Which crystal fits? A target Young's modulus among crystals that contain oxygen

Which of 12 crystals that contain oxygen has a Young's modulus of 91.0 GPa, within 7.0 GPa? We calculate the Young's modulus for one candidate at a time. Each run uses MACE-MPA-0 in MACE 0.3.16.

Earlier calculations give the formation energy of every candidate. These values are listed below.

| candidate | structure | formation energy (eV/atom) |
|---|---|---|
| Cu4SiSnO8 | I-4 | -1.1981 |
| Zn3Sb2O8 | C2/c | -1.4217 |
| CaHfO3 | cubic perovskite | -3.4061 |
| SrRuO3 | cubic perovskite | -1.8897 |
| Au2PtSnO4 | P-3m1 | -0.6222 |
| CaZnO2 | P3m1 | -2.1939 |
| Ta2AlRhO8 | Imm2 | -2.5736 |
| MgTiZnSnO6 | R3 | -2.3695 |
| AlInHgO4 | R3m | -1.7732 |
| Ba2TiPbO6 | P4mm | -2.5257 |
| K3Ba2NaSn2O8 | P1 | -1.8841 |
| Ba3GeO4 | Pm-3m | -2.0318 |

For crystals that contain oxygen, earlier results link two properties. A higher formation energy mostly comes with a lower Young's modulus. We pick candidates with this in mind.

Ta2AlRhO8 is calculated first. Its Young's modulus is 230.2 GPa. Too high. We move to a higher formation energy and choose Zn3Sb2O8 (-1.4217 eV/atom). The result is 49.4 GPa. The last two results give a linear estimate. The target should lie at a formation energy of about -1.6867 eV/atom. Among those left, AlInHgO4 is closest at -1.7732 eV/atom. It yields 92.8 GPa. The tolerance is met. We have found the crystal we were looking for.